Biaxial strain in the (11-20) plane required for a target strain normal to the plane in Ti2Ta3V2C7 (R-3m)

This section determines the biaxial strain in the (11-20) plane for which Ti2Ta3V2C7 (R-3m) has a strain normal to the plane of 0.4 %, with a tolerance of 0.1 %. The calculations were done with the unnamed plane-wave code at the PBEsol level. Permitted settings for the runs: -1.5, -0.75, +0.75 and +1.5 %.

Run 1 at +0.75 % gives −0.4 %.

So far the value is too low. It is known that a crystal that is stretched in a plane usually gets thinner across it. The next setting is therefore −1.5 %, which gives 0.9 %.

The linear estimate is −0.63 %. The next run is therefore at −0.75 %, and it gives 0.4 %.

The result is within the tolerance, so no further runs are needed. Total: three runs.